Screening crystals of two elements for a wanted density

Using PBE in the unnamed plane-wave code, we calculate the density of 10 crystals of two elements one by one until one comes within 0.4 g/cm³ of 3.0 g/cm³. We already have the mean atomic mass for each candidate, so we list it here:

```
candidate     structure  mean atomic mass (u)
W3Bi             I4/mmm                190.12
Sc4Al              I4/m                 41.36
W2B5               R-3m                 60.25
SrCl2             P-6m2                 52.84
Bi3F             P4/mmm                161.48
In2S              P-4m2                 87.23
LiSn2       cubic Laves                 81.45
Fe2Ir      antifluorite                101.30
Mg3Mn        Cu3Au type                 31.96
Sn3Te        Cu3Au type                120.93
```

In earlier results for crystals of two elements, the crystals with a higher density were mostly the ones with a higher mean atomic mass, so we use the mean atomic mass to guide the search.

The first candidate is W3Bi, and its density comes out as 17.6 g/cm³. That is too high. The next candidate, Sc4Al, has a lower mean atomic mass (41.36 u) and gives 3.1 g/cm³. This is close enough to the target of 3.0 g/cm³, so the search ends with this crystal after two runs.